## Finding the right pressure for a chosen minimum direct gap in MgScSe2I (I-4m2)

At which pressure does the minimum direct gap of MgScSe2I (I-4m2) reach 1.726 eV, within 0.005 eV? Calculations with LDA in SIESTA can answer this. Runs were possible at a fixed set of settings only. These were 0, 1.5, 3, 4.5 and 6 GPa.

The first run is at 0 GPa. It gives 1.765 eV. A value that is too high at an end of the range leaves just one direction to go. So the search moves to 1.5 GPa. This run gives 1.749 eV. A straight line through the last two runs hits the target at about 3.7 GPa. The nearest available setting is 3 GPa. It gives 1.725 eV. That meets the target of 1.726 eV, so the search is over.